We seek the pressure at which KTi2BiO6 (P4/mmm) has a density of 6.32 g/cm³, within 0.01 g/cm³. The calculations use r2SCAN in VASP. The available settings are 0, 2.5, 5 and 10 GPa. No others can be used.

The first run is at 0 GPa. It gives 6.16 g/cm³.

The value so far is too low. We know that pressure raises the density. The next setting is therefore 5 GPa. It gives 6.32 g/cm³. The result is close enough to 6.32 g/cm³. No further run is needed.